## Finding a target ionisation energy among sheets that contain tungsten

The goal is an ionisation energy of 5.7 eV, within 0.1 eV. The candidates are 8 sheets that contain tungsten. We calculate them one after the other with PBE0@PBE, using GPAW. The crystal structures were relaxed beforehand with another method, PBE+D3(BJ). Earlier calculations provide one more number per candidate, the band gap. See the table.

| candidate | form | band gap (eV) |
|---|---|---|
| WMoS4 | 2 layers | 2.44 |
| W2Se3S | 2 layers | 2.33 |
| WMoTe4 | single layer | 2.31 |
| WMoSe4 | 4 layers | 2.03 |
| WSe2 | 2 layers | 2.40 |
| W2SeS3 | 2 layers | 2.54 |
| WSeS | single layer | 3.00 |
| WS2 | 3 layers | 2.29 |

We use a trend from earlier results. In sheets that contain tungsten, a larger band gap usually comes with a higher ionisation energy.

The first candidate is WSeS. The calculation gives 5.9 eV.

The result is too high. Next comes a crystal with a smaller band gap. We take WMoS4 (2.44 eV) and get 5.9 eV.

Too high. We move to a smaller band gap and choose WS2, whose band gap is 2.29 eV. The result is 5.7 eV.

This matches the target of 5.7 eV. The search ends here.